## Choice of biaxial strain in the (110) plane for a target in-plane stress of AlP (zinc blende)

The in-plane stress of AlP (zinc blende) should reach 4.10 GPa, within 0.40 GPa. The biaxial strain in the (110) plane needed for this is found by TPSS calculations in VASP. The available settings are limited to -2.4, -1.2, +1.2 and +2.4 %.

A first run at −2.4 % gives −4.37 GPa.
The result so far is too low. The search continues on the side indicated by the fact that more stretching needs more tensile stress, with +1.2 % giving 2.11 GPa.
The last two runs, joined by a straight line, point to about +2.3 %. The nearest setting, +2.4 %, gives 4.12 GPa.
This lies within the tolerance, and the search is complete.